The question is which of 8 crystals of space group Fm-3m that contain molybdenum has a Debye temperature of 444.5 K, within 2.0 K. The Debye temperature is calculated with EAM in LAMMPS, one candidate at a time.

Previous calculations have already provided the volume per atom of all candidates, as shown here:

<table>
<tr><th>candidate</th><th>volume per atom (Å³)</th></tr>
<tr><td>WMo3</td><td>15.76</td></tr>
<tr><td>NiMo3</td><td>14.87</td></tr>
<tr><td>Ta3Mo</td><td>17.28</td></tr>
<tr><td>AgMo3</td><td>16.36</td></tr>
<tr><td>Ti3Mo</td><td>17.18</td></tr>
<tr><td>TaMo3</td><td>16.09</td></tr>
<tr><td>FeMo3</td><td>14.67</td></tr>
<tr><td>W3Mo</td><td>15.89</td></tr>
</table>

A rule of thumb from earlier work on crystals of space group Fm-3m that contain molybdenum: where the volume per atom is larger, the Debye temperature is mostly lower. This guides the choice here. For NiMo3, the first one tried, the Debye temperature is 426.6 K. Too low. A smaller volume per atom should help, so FeMo3 is next, with a volume per atom of 14.67 Å³, and it gives 445.1 K. So this crystal is the one, found after two runs.